## Finding the biaxial strain in the (010) plane at which SnSiO4 (Cmmm) reaches a given volume per atom

Which biaxial strain in the (010) plane gives SnSiO4 (Cmmm) a volume per atom of 10.63 Å³, to within 0.01 Å³? Calculations with PBE in SIESTA are used to find out. Consider only 0, +0.5, +1 and +1.5 %, since runs at any other setting are not possible here.

At 0 %, the calculation yields 10.43 Å³. The value so far is too low. Since stretching a crystal usually gives it more volume, the next setting is +0.5 %. It gives 10.53 Å³. Drawing a straight line through the last two results puts the target near +1.00 %. The closest setting available is +1 %. It gives 10.62 Å³. The value is accepted. In total, three runs were made.